Which of these 13 crystals that contain indium has a formation energy of -0.476 eV/atom? We accept anything within 0.050 eV/atom and check candidates one by one with PBEsol calculations in Quantum ESPRESSO 7.5.

Here is the mean atomic mass of each candidate, known before the search starts.

| candidate | structure | mean atomic mass (u) |
|---|---|---|
| YScIn2N4 | R3m | 52 |
| InBP2 | P-4m2 | 47 |
| In5As2P3 | C2 | 82 |
| AlIn4Sb2As3 | R3m | 95 |
| YAlInN3 | C2/m | 45 |
| Ga2InSbAsP | Pmm2 | 80 |
| Y3Al2InN6 | Cm | 43 |
| La2ScInO6 | Fm-3m | 53 |
| Sc2GaInN4 | P2/m | 41 |
| Al2Ga3InSb6 | P31m | 92 |
| In2AsN | R3m | 80 |
| AlInAg2Se4 | I-4 | 84 |
| In5As4P | R3m | 90 |

Among crystals that contain indium, earlier results show that a higher mean atomic mass mostly comes with a higher formation energy. This guides which candidate we try next.

We start with AlIn4Sb2As3, and its formation energy comes out as -0.142 eV/atom. The result exceeds the target, so a lower mean atomic mass is needed. AlInAg2Se4 has 84 u and gives -0.468 eV/atom. So this crystal is the one we wanted, and we are done.